## A target mean nearest-neighbour distance for CaTiO3 (I4/mcm) and the biaxial strain in the (001) plane that yields it

At which biaxial strain in the (001) plane does the mean nearest-neighbour distance of CaTiO3 (I4/mcm) reach 2.0451 Å, within 0.0010 Å? We answer this with calculations using PET-MAD-S 1.6 in UPET 0.3.1. The calculations can be done only at -2, -1, 0, +1 and +2 %.

The first run is at 0 %. It gives 2.0414 Å. So far the result is too low. Since stretching a crystal usually moves its atoms apart, we move to +2 %. The result is 2.0486 Å. A linear estimate from the last two runs points to about +1.0 %. We take the nearest setting, +1 %. The result is 2.0447 Å. The value lies within the tolerance. We stop after three runs.